Finding a target maximum zone-centre phonon frequency without LO shift among crystals of space group P4/mmm

We search 12 crystals of space group P4/mmm for a maximum zone-centre phonon frequency without LO shift of 292.6 cm⁻¹, within 6.0 cm⁻¹. Each candidate is calculated in turn with PET-MAD-S 1.6 in UPET 0.3.1. Earlier calculations give the volume per atom of each candidate. The table lists these values.

```
candidate,volume per atom (Å³)
TiVZn6,14.0
Ti3Al2W,16.1
NbW3,16.4
AlGaCo2,11.4
NiCu,10.8
K2ClF,26.1
CsHg4As3,28.9
TiAl2Cu,14.4
NbMo5,16.1
Zn2CoAg,13.4
NaSb,25.7
NbPtMo2,16.0
```

Earlier work on crystals of space group P4/mmm shows a trend. A larger volume per atom mostly comes with a lower maximum zone-centre phonon frequency without LO shift. The next candidate is chosen with this in mind. We start with AlGaCo2. The calculated maximum zone-centre phonon frequency without LO shift is 387.4 cm⁻¹. The value exceeds the target. A larger volume per atom is called for. NbW3 has 16.4 Å³ and gives 228.7 cm⁻¹. By a straight line through the last two results, the target needs a volume per atom of about 14.4 Å³. We pick TiAl2Cu, whose volume per atom of 14.4 Å³ is closest. It gives 296.1 cm⁻¹. This is the crystal that was looked for. The search took three runs.